Tuning the lattice parameter c of ZnSiO3 (R3m) by share of O replaced by N

Which share of O replaced by N gives ZnSiO3 (R3m) a lattice parameter c of 16.657 Å? The tolerance is 0.005 Å. Runs with HSE06 in VASP settle this. Runs are available only at the following settings: 0, 4.76, 8.33 and 16.67 %.

A first calculation at 8.33 % yields 16.679 Å. The target is lower. With one run only, the way to go is unclear. The next run is at 0 %. It gives 16.625 Å. A straight line through the two latest points reaches the target at roughly 4.9 %. The setting 4.76 % comes closest. The run there gives 16.655 Å. This lies within the tolerance, and the search ends.